Tuning the change in volume per atom of BaTi2PbO6 (Fm-3m) by pressure

This section determines the pressure at which the change in volume per atom of BaTi2PbO6 (Fm-3m) reaches −1.9 %, within 0.3 %, using PBEsol calculations in Quantum ESPRESSO. Runs can be carried out at 4, 8, 12 and 16 GPa, and at no other setting.

Starting at 12 GPa, the calculation returns −5.5 %. This value is too low, and a single run does not show which direction to take, so a second run is made at 4 GPa. It gives −2.0 %. This satisfies the tolerance, which concludes the search.